Our question concerns ScAlIn2O6 (R3): which strain along [0001] under uniaxial stress yields a volume per atom of 11.69 Å³ within 0.01 Å³? We proceed by running PBE calculations in SIESTA. Calculations are available only at -1, 0, +1 and +2 %, so the answer has to be one of these settings.

We begin at +2 % and obtain 11.83 Å³.

With the value too high, the relevant fact is that stretching a crystal usually gives it more volume. Accordingly the next run uses +1 %, giving 11.76 Å³.

Fitting a straight line to the last two runs puts the target at about 0.0 %. We take 0 %, as close as we can get, and find 11.69 Å³.

Since this is within the tolerance of the target value, the search is complete after three runs.

Here, in the order they were made, are all the runs discussed above.

| strain (%) | volume per atom (Å³) |
|---|---|
| 2 | 11.83 |
| 1 | 11.76 |
| 0 | 11.69 |